The formation energy of crystals that contain antimony: a screening study

The search covers 11 crystals that contain antimony, with a target formation energy of -0.112 eV/atom and a tolerance of 0.020 eV/atom. The formation energy of one candidate at a time is calculated with PW91 in GPAW.

The table below gives the known mean atomic mass of each candidate.

```
candidate       structure  mean atomic mass (u)
InAgAuSb             P3m1                 135.4
Al4Sb2AsP              Pm                  57.2
In3SbAs2            I-4m2                 102.7
AlGaSbAs             Pmm2                  73.3
LiSbSe2            P2_1/m                  71.7
AgPdSnSb             P3m1                 113.7
Ga5InSb3P3             Pm                  76.8
Ga5InSbAs2P3           Pm                  69.0
AlSb          zinc blende                  74.4
LiSbSeS                Pm                  59.9
InSb          zinc blende                 118.3
```

The choice of candidates follows a trend seen in earlier results for crystals that contain antimony, where a higher mean atomic mass mostly goes with a higher formation energy.

The search starts with Ga5InSbAs2P3, which gives -0.305 eV/atom. With the result too low, the search turns to a higher mean atomic mass. In3SbAs2, with 102.7 u, gives -0.199 eV/atom. A linear estimate based on the last two results points to a mean atomic mass of about 130.4 u, and InAgAuSb, the nearest remaining candidate at 135.4 u, yields -0.099 eV/atom. This crystal therefore meets the criterion, and the search stops after three runs.